Finding the biaxial strain in the (001) plane that gives Cr2Tl (I4/mmm) the wanted density

The goal is to find the biaxial strain in the (001) plane at which the density for Cr2Tl (I4/mmm) comes to 11.13 g/cm³, within 0.01 g/cm³. I ran PBE calculations in CP2K at several settings. We can only run at -3, -1.5, 0, +1.5 and +3 %, which means the closest match among those is the best we can report.

Starting at −1.5 %, the result is 11.08 g/cm³.

The value so far is too low. Since stretching a crystal usually lowers its density, the next setting to try is −3 %, which gave 11.13 g/cm³. Good enough, as it's inside the tolerance, and the search ends there.